### Finding the pressure at which ZrMoN2 (R-3m) reaches a target density

To answer at which pressure the density of ZrMoN2 (R-3m) reaches 8.33 g/cm³ within 0.03 g/cm³, runs with r2SCAN in VASP 6.6.1 are carried out. Only the settings 0, 5, 10 and 20 GPa were available for the runs.

A first run is made at 0 GPa and gives 8.08 g/cm³. It is known that pressure raises the density. With the present value too low, the next run therefore uses 5 GPa, which yields 8.21 g/cm³. From a straight line through the last two points, about 9.6 GPa should reach the target. Running at the nearest setting, 10 GPa, gives 8.34 g/cm³. Since this result is close enough to the target of 8.33 g/cm³, the search ends.